### Reaching a set minimum direct gap in GeO2 (rutile) by adjusting the thickness of a film with (100) faces

At which thickness of a film with (100) faces does the minimum direct gap of GeO2 (rutile) come to 3.1 eV, within 0.1 eV? Calculations with r2SCAN in VASP answer this. At present, the runs are limited to 4.4, 6.6, 8.9 and 11.1 Å.

At 8.9 Å, the starting run gives 2.9 eV. This is too low, and one run does not show which way to go, so a second run follows at 11.1 Å. It gives 2.8 eV.

The last step went the wrong way, so the next run is on the other side, at 6.6 Å. It gives 3.1 eV. Since this lies within the tolerance of the target, no further runs are needed.

The table below lists every run described above, in the order in which they were made.

| thickness (Å) | minimum direct gap (eV) |
|---|---|
| 8.9 | 2.9 |
| 11.1 | 2.8 |
| 6.6 | 3.1 |